At what biaxial strain in the (0001) plane does LaAl2Ge2 (P-3m1) reach an in-plane stress of -0.97 GPa, to within 0.20 GPa? Calculations with PET-MAD-S 1.6 in UPET 0.3.1 answer this. The runs are restricted to -1.5, -0.75, +0.75 and +1.5 %. No other settings can be used.

Starting at -1.5 %, the result is -1.79 GPa. As more stretching needs more tensile stress, and the result so far is too low, +0.75 % is tried next. It yields 0.82 GPa. Drawing a straight line through the last two results puts the target at roughly -0.79 %. We therefore run at -0.75 %, the closest setting available, and get -0.85 GPa. That is close enough to the target of -0.97 GPa, and the search stops after three runs.